Biaxial strain in the (0001) plane needed to reach a target strain normal to the plane in NaNO3 (R-3c)

Using PBEsol in VASP, we determine at which biaxial strain in the (0001) plane the strain normal to the plane of NaNO3 (R-3c) comes to -2.720 %, within 0.300 %. The runs were limited to -2.4, -1.2, +1.2 and +2.4 %, and any answer has to be chosen from among these settings.

At -1.2 %, the starting point, the result is 1.476 %.

The value so far is too high. Since a crystal that is stretched in a plane usually gets thinner across it, the next setting to try is +2.4 %, which gives -2.623 %.

This is close enough to -2.720 % to stop, after two runs in total.